Screening crystals that contain bismuth for a target mean nearest-neighbour distance

Among 13 crystals that contain bismuth, the one with a mean nearest-neighbour distance of 3.018 Å, within 0.040 Å, was sought by calculating one candidate after another with SevenNet-0 in SevenNet 0.13.0. The candidates are listed below together with their mean atomic mass, known in advance.

| candidate | structure | mean atomic mass (u) |
|---|---|---|
| KSrHfBiO6 | F-43m | 61.0 |
| Tl3BiF6 | Fm-3m | 93.6 |
| LaSc2Al2Bi3O12 | P-4 | 55.1 |
| KLiBi2O6 | R3m | 56.0 |
| MgHgBi | half-Heusler | 144.6 |
| NbBiO4 | P-4m2 | 61.0 |
| Sc2FeBiO6 | R3 | 45.1 |
| NbBiO4 | Cmc2_1 | 61.0 |
| ScBiSb2Te3Se3 | Pm | 111.7 |
| TaOsBi2O8 | I-4 | 76.4 |
| GeBi2Te3S | Imm2 | 129.3 |
| InBi | rock salt | 161.9 |
| GaCo4Bi | P-6m2 | 85.7 |

Among crystals that contain bismuth, a higher mean atomic mass has mostly gone along with a larger mean nearest-neighbour distance in earlier results, which served as a guide in this search.

Starting with KSrHfBiO6, the calculation yields 2.250 Å. To raise the value, the search moves to a higher mean atomic mass and takes GeBi2Te3S (129.3 u), which gives 2.839 Å. The two most recent results, joined by a straight line, point to a mean atomic mass near 150.1 u, and MgHgBi, with 144.6 u the closest of those left, gives 3.040 Å. This is the crystal that was sought, and the search ends here.